We require the share of Cs replaced by K that brings the lattice parameter a of CsF (rock salt) to 5.8724 Å (tolerance 0.0300 Å). Runs were made with VASP 6.6.1 at the PBEsol level. Calculations can only be run at the following settings: 0, 12.5, 50, 75 and 100 %.

We began at 75 %, which gives 5.5367 Å. That is too low. To establish the direction, a second run at 100 % was made, giving 5.3093 Å. On a linear estimate the target lies at roughly 38 %, so the next run was at 50 %. It gives 5.7078 Å. A straight line through the last two runs reaches the target at about 29 %. The nearest available setting is 12.5 %, which gives 5.8884 Å. That lies within tolerance, and no further runs are needed.